### The volume per atom of ScAlP2 (P3m1) as a function of pressure

The goal is a volume per atom of 22.557 Å³ for ScAlP2 (P3m1), within 0.100 Å³. We vary the pressure and calculate with PBE in VASP. Calculations are available only at 0, 1, 2 and 4 GPa.

At 0 GPa, the result is 23.529 Å³. Because pressure lowers the volume per atom, a result that is too high points to 1 GPa. That setting gives 23.201 Å³.

A linear estimate from the last two runs gives about 3.0 GPa. We run at 2 GPa, the closest setting, and obtain 22.894 Å³. The last two runs suggest, by a straight line, about 3.1 GPa. The closest setting we can use is 4 GPa. It yields 22.333 Å³. No setting meets the tolerance. The target of 22.557 Å³ lies between the results for 2 GPa and 4 GPa, two neighbouring settings. The closer one is 4 GPa, with 22.333 Å³. A straight line between the two results reaches the target near 3.2 GPa.